### Lattice parameter a of ScAl2InN4 (P3m1) as a function of pressure

For ScAl2InN4 (P3m1), the pressure is sought that gives a lattice parameter a of 3.2907 Å to within 0.0010 Å. Each setting is evaluated with r2SCAN in the unnamed code. Calculations are available only at 0, 1.5, 3 and 4.5 GPa, so the question can be answered only for these settings.

For the first run, at 0 GPa, the value obtained is 3.3092 Å. It is known that pressure usually shortens the lattice parameters. With the current value too high, the search therefore continues at 3 GPa, where the result is 3.2902 Å. The result is close enough to the target value of 3.2907 Å, so the search ends after two runs.